## The biaxial strain in its plane at which Sb2S3 (single layer) reaches a target band gap

We look for the biaxial strain in its plane at which the band gap of Sb2S3 (single layer) reaches 1.13 eV within 0.01 eV, and answer this with PBE calculations in VASP. The available settings are 0, +0.8, +1.6 and +2.4 %, and no others.

A first calculation at 0 % gives 1.26 eV. A first result above the target at the outermost setting leaves only one direction open. The search therefore turns to +1.6 % and finds 1.18 eV. Drawing a straight line through the last two results, we expect the target at about +2.60 %. The nearest setting, +2.4 %, yields 1.13 eV. The value falls within the tolerance, and the search concludes here.